Which biaxial strain in the (0001) plane brings the volume per atom of Na2PdC2 (P-3m1) to 18.759 Å³, within 0.070 Å³? Calculations with PET-OMat-S, carried out in UPET 0.3.1, settle this. Only the settings -2, -1, 0, +1 and +2 % can be computed.

The first run, at 0 %, gives 18.532 Å³.

At this stage the value is too low. Because stretching a crystal usually gives it more volume, the search moves to +1 %. The result is 18.887 Å³.

Between the neighbouring settings 0 % and +1 %, the result passes the target of 18.759 Å³. Neither setting comes within the tolerance. The closest value belongs to +1 % and is 18.887 Å³. An estimate by straight-line interpolation gives about +0.6 % for the target.